Here is the search for an effective hole mass of 1.38 mₑ, within 0.04 mₑ, among 9 crystals of space group P3m1. The effective hole mass was calculated for one candidate at a time, with LDA in SIESTA. I should mention that the crystal structures were relaxed beforehand with rev-vdW-DF2, not with the method used here. From earlier calculations, the band gap of each candidate is as follows:

| candidate | band gap (eV) |
|---|---|
| W4Te2Se3S3 | 0.429 |
| ScGe2SbSe5 | 0.650 |
| ScGe2SbS5 | 0.762 |
| Mo2TeSe3 | 0.678 |
| Sc2GeSb2Te7 | 0.450 |
| ScGe2SbTe5 | 0.398 |
| ZrSnSe2S2 | 0.488 |
| AlB3P2N2 | 0.624 |
| W3MoTeSe7 | 0.690 |

Past results for crystals of space group P3m1 show the band gap and effective hole mass rising together for the most part, with a larger band gap generally meaning a larger effective hole mass. That shaped the order of the search.

First up was AlB3P2N2, at 1.12 mₑ.

Too low, so I moved to a crystal with a larger band gap, namely W3MoTeSe7 (0.690 eV), which gave 1.38 mₑ.

This crystal fits the target, so no further candidates needed checking.